Exercise: which of 12 crystals of four elements has an effective electron mass of 0.763 mₑ, within 0.070 mₑ? The effective electron mass is calculated with PBEsol in GPAW 26.7.0, one candidate at a time.

From earlier calculations, the candidates have the following values of band gap.

```
candidate    structure  band gap (eV)
Ga2AgAuS4          I-4            0.3
Sr2HfTiO6         P4mm            2.6
Y2HfSiO7            Cm            4.7
Hf2TiSnO8         Immm            1.9
NaLiMg2F6         Amm2            6.8
YSc2InN4          P2/m            0.7
Zr3HfPt4Ge4      P-43m            1.2
Na4Li2CdBr8     I4/mmm            3.3
ZnAl2SiN4           Pm            2.4
Ti2GeSnO8          R3m            3.7
RbNaTiO3          C2/c            3.6
Cd4Te2SeS        P-42m            0.4
```

Use the trend found earlier for crystals of four elements: a larger band gap mostly means a larger effective electron mass.

The first candidate is RbNaTiO3, with an effective electron mass of 1.828 mₑ. This is too high, so a crystal with a smaller band gap comes next: Ga2AgAuS4, with a band gap of 0.3 eV. It gives 0.069 mₑ. By a straight line through the last two points, the target needs a band gap near 1.6 eV. Hf2TiSnO8, with 1.9 eV, is closest among the rest and yields 0.757 mₑ. Hf2TiSnO8 gives 0.757 mₑ, close enough to 0.763 mₑ. Three runs were needed.